**Finding the biaxial strain in the (001) plane that gives AgMo (Cmmm) a set mean nearest-neighbour distance**

We want the biaxial strain in the (001) plane at which the mean nearest-neighbour distance of AgMo (Cmmm) reaches 2.6590 Å, within 0.0040 Å. LDA calculations in VASP 6.6.1 answer this. Only a fixed set of settings is available: -1.6, -0.8, 0, +0.8 and +1.6 %.

The first run, at 0 %, gives 2.6182 Å. Physics points the way here: stretching a crystal usually moves its atoms apart. With the value too low, we pick +1.6 %. The result is 2.6602 Å. This is close enough. We end the search here. Interpolation between the runs puts exactly 2.6590 Å at about +1.554 %.